Among 10 point defects in crystals that contain selenium, a crystal is sought whose change in volume per atom is 0.782 %, to within 0.100 %. For this purpose the change in volume per atom is calculated candidate by candidate with PBEsol using VASP.

The table below lists the distance to the site's neighbours of the candidates, as obtained in earlier calculations.

```
candidate     crystal structure                      defect  mean distance to neighbours (Å)
Mg8TeSeS6                    Cm                    12.5% Al                           2.3618
ZnSnSe2                      Pm  Au-doped, cell of 32 atoms                           3.1873
FeSe2                      Pnnm  Mn-doped, cell of 24 atoms                           2.3581
ZnCd7Se8                   P3m1  Hg-doped, cell of 48 atoms                           2.6480
PdSeS                P2_12_12_1                       25% N                           2.0187
Zn3Cd2Te2Se3                R3m   S-doped, cell of 30 atoms                           2.4110
Cd2SeS                       Cm  As-doped, cell of 24 atoms                           2.5824
PdTeSe                     P3m1                       25% I                           2.6992
ZnCuSe2                     R3m                     12.5% P                           2.2651
ZnSe2                      Pa-3  As-doped, cell of 24 atoms                           2.4806
```

The choice is guided by a trend seen in earlier results for point defects in crystals that contain selenium: among them, a larger distance to the site's neighbours mostly goes with a larger change in volume per atom.

As the first candidate, Mg8TeSeS6 with 12.5% Al is taken. Its change in volume per atom comes out as -1.095 %. A crystal with a larger distance to the site's neighbours is needed because the last value is too low. The choice falls on As-doped Cd2SeS (distance to the site's neighbours 2.5824 Å), which gives 0.844 %. With this, the crystal that was sought has been found.